# The transverse strain of AlGa2InP2N2 (P2) as a function of strain along [010] under uniaxial stress

At which strain along [010] under uniaxial stress does the transverse strain of AlGa2InP2N2 (P2) reach −0.289 %, within 0.070 %? I answer this question with calculations using PET-MAD-S 1.6 in UPET 0.3.1. The available data are limited to the settings -2, -1, +1 and +2 %.

The first run, at −1 %, gives 0.393 %.
The search has so far produced a value that is too high. As a crystal that is stretched in one direction usually shrinks across it, the setting to try next is +2 %. Its result is −0.666 %.
On a linear estimate from the last two runs, the target lies at about +0.9 %. The next run was therefore at +1 %, which is as close as the settings allow, and it gives −0.319 %.
With this result inside the tolerance, no further runs are needed. The search took three runs.